Searching among crystals that contain barium for a given formation energy

Among 10 crystals that contain barium, the aim is to find one whose formation energy is -3.3258 eV/atom, within 0.1000 eV/atom. Each candidate is calculated in turn with PBE using VASP. The following values of volume per atom come from earlier calculations on the candidates.

| candidate | volume per atom (Å³) |
|---|---|
| Ba2NbAsO6 (P4/mmm) | 14.5 |
| Ba2Ca3Al6Fe3 (R3m) | 23.2 |
| Ba6LiSc (P-6m2) | 51.1 |
| Ba2HfTiO6 (Fm-3m) | 13.8 |
| BaF2 (Pnma) | 18.8 |
| Ba2Pd4Si3P (P4mm) | 20.2 |
| Ba4ZrHf2TiO12 (I4mm) | 14.5 |
| BaIn4Ni (Pmma) | 26.1 |
| BaTi2PbO6 (I4mm) | 14.2 |
| BaSrVSbO6 (Pm) | 17.5 |

Among crystals that contain barium, a larger volume per atom has mostly gone with a higher formation energy in earlier results, and the search uses this as a guide. Starting with BaSrVSbO6, the formation energy comes out at -2.2828 eV/atom. The result is above the target. The next candidate, BaTi2PbO6, has a smaller volume per atom of 14.2 Å³ and gives -2.7186 eV/atom. That is too high, so a crystal with a smaller volume per atom comes next: Ba2HfTiO6, whose volume per atom is 13.8 Å³. It gives -3.2624 eV/atom. This is the crystal the search was looking for, found after three runs.